# Volume per atom screening of crystals that contain boron against a target value

This section searches 10 crystals that contain boron for one with a volume per atom of 18.33 Å³ within 0.40 Å³. Each candidate's volume per atom is calculated in turn with PBE, using VASP 6.6.1. The candidates, with their previously known mean atomic masses, are these:

```
candidate,mean atomic mass (u)
Pd3B4Te (Pm-3m),61.26
TiB (P6/mmm),29.34
LiB2 (P-6m2),9.52
Ga3BAs2 (Immm),61.64
GeB2C3 (P6/mmm),21.71
Ti2BeAlB (P3m1),28.51
B3As4 (P-42m),47.45
Ca2PbB (P-6m2),74.54
ReB3 (P4/mmm),54.66
Al4B3P (P1),21.42
```

The choice is guided by earlier results for crystals that contain boron, in which a higher mean atomic mass usually accompanies a larger volume per atom. First to be calculated is TiB, with a volume per atom of 13.73 Å³. The result lies below the target. The next choice, B3As4, has a higher mean atomic mass of 47.45 u and gives 16.67 Å³. Drawing a straight line through the two latest results gives a mean atomic mass of about 57.68 u. ReB3, with 54.66 u, is the nearest of those remaining and gives 8.48 Å³. The rule of thumb fails for ReB3, whose result lies further from the target, so the mean atomic mass cannot be all that matters. The search continues from here. Since the result is below the target, Ca2PbB is chosen next for its higher mean atomic mass of 74.54 u. Its result is 28.63 Å³. A straight line through the two most recent results gives an estimated mean atomic mass of 64.38 u for the target. Ga3BAs2, whose mean atomic mass of 61.64 u is the nearest available, gives 18.15 Å³. With this the search is complete after five runs: this is the crystal required.